### The biaxial strain in the plane normal to [001] at which Au (hcp) reaches a given pressure

For Au (hcp), which biaxial strain in the plane normal to [001] gives a pressure of 2.1 GPa, within 0.3 GPa? Each run is a PBEsol calculation in the unnamed plane-wave code. The calculations can be done at -1.59, -1.24, -0.43 and +4.59 % and at no other setting.

First run: -1.59 %, giving 3.1 GPa. Because stretching a crystal lowers the pressure in it and the current value is too high, the next setting to try is -1.24 %. This yields 2.3 GPa. The result is close enough to the target 2.1 GPa. No further run is needed.